**SiC (P6_3mc): finding the biaxial strain in the (0001) plane that gives a chosen density**

We seek the biaxial strain in the (0001) plane at which the density of SiC (P6_3mc) comes to 3.215 g/cm³, within 0.009 g/cm³. Each run is a calculation with PBE in VASP. Only the settings -1.5, -0.75, 0, +0.75 and +1.5 % can be computed.

The search starts at 0 %, where the value is 3.172 g/cm³. At this stage the value is too low. Because stretching a crystal usually lowers its density, the search moves to -0.75 %. The result is 3.215 g/cm³. This meets the target of 3.215 g/cm³ within the tolerance. The search stops after two runs.